For MgF2 (rutile), we searched for the biaxial strain in the (001) plane yielding a minimum direct gap of 7.656 eV within 0.010 eV, with each run calculated at the RPBE level in Elk 10.4.9. Structural relaxation preceded these calculations and was done with PBEsol. Runs can be carried out only at -3.6, -2.4, -1.2 and 0 %, with no intermediate settings.

The first run, at 0 %, gives 7.414 eV. With the first run placed at one end of the range of settings and its result too low, all remaining candidates lie on a single side. Among them, -1.2 % comes next, and it gives 7.499 eV. According to a linear estimate from the last two runs, the target is reached at about -3.4 %. At -3.6 %, the closest available setting, we find 7.654 eV. This agrees with the target of 7.656 eV within the tolerance, and the search therefore ends here.

Each of the runs mentioned above appears in the table below, which preserves the order of execution.

```
strain (%)  minimum direct gap (eV)
0                             7.414
-1.2                          7.499
-3.6                          7.654
```